For NbVO5 (Cm), the biaxial strain in the (001) plane is sought at which the in-plane stress equals -4.36 GPa to within 0.50 GPa. The calculations use PBEsol in SIESTA. The available settings are limited to -1.6, -0.8, +0.8 and +1.6 %, and no runs can be made at other values.

At -0.8 %, the first calculation yields -2.69 GPa. The value obtained is too high. Physically, more stretching needs more tensile stress. The search accordingly proceeds to -1.6 %, with a result of -5.34 GPa. Since -1.6 % and -0.8 % are neighbours among the available settings and bracket the target of -4.36 GPa without either meeting the tolerance, no suitable setting exists. The better of the pair is -1.6 %, which gives -5.34 GPa. A linear fit between the two results puts the crossing at about -1.30 %.